The aim is to find the biaxial strain in the (001) plane at which the density of Zr2HfCo6Si6 (C2/m) reaches 7.29 g/cm³, within 0.01 g/cm³. This is determined by calculations with CHGNet 0.3.0 in the chgnet package. Calculations are available only at -1.6, -0.8, 0, +0.8 and +1.6 %.

Starting at 0 % gave 7.26 g/cm³. As the result is too low and stretching a crystal usually lowers its density, the search was moved accordingly. With -0.8 %, 7.30 g/cm³ was obtained. The target of 7.29 g/cm³ is thereby met within the tolerance, and the search was stopped.